Finding the pressure at which CuBiI2Br2 (P2/m) reaches a wanted band gap

I want the pressure at which CuBiI2Br2 (P2/m) has a band gap of 0.361 eV, to within 0.010 eV. To find it, I run PBE+D3(BJ) calculations in GPAW 26.7.0. I can only carry out calculations at 0, 1.5, 3, 4.5 and 6 GPa and at no other setting.

I start at 4.5 GPa, which gives 0.467 eV. Too high. I need a second run to see which way to move, and at 1.5 GPa I obtain 0.381 eV. That moved toward the target but fell short. I continue to 0 GPa and get 0.332 eV. The results for 0 GPa and 1.5 GPa lie on either side of the target of 0.361 eV, and there is no setting between them. Neither is within the tolerance. The closer one is 1.5 GPa, with 0.381 eV. By linear interpolation the target corresponds to about 0.9 GPa.

The table below lists every run I made, in the order I made them.

| pressure (GPa) | band gap (eV) |
|---|---|
| 4.5 | 0.467 |
| 1.5 | 0.381 |
| 0 | 0.332 |